We asked at which pressure the mean nearest-neighbour distance of TiTaNbC3 (P-3m1) reaches 2.1862 Å, to within 0.0009 Å, and answered this with PBEsol calculations in VASP. Only the settings 0, 2, 4 and 8 GPa are accessible in these calculations.

Starting at 0 GPa, we obtain 2.1907 Å. Our value is too high. We know that pressure usually brings the atoms closer together, so the next setting to try is 2 GPa, and it yields 2.1859 Å. That result lies within the tolerance, so the search stops after two runs.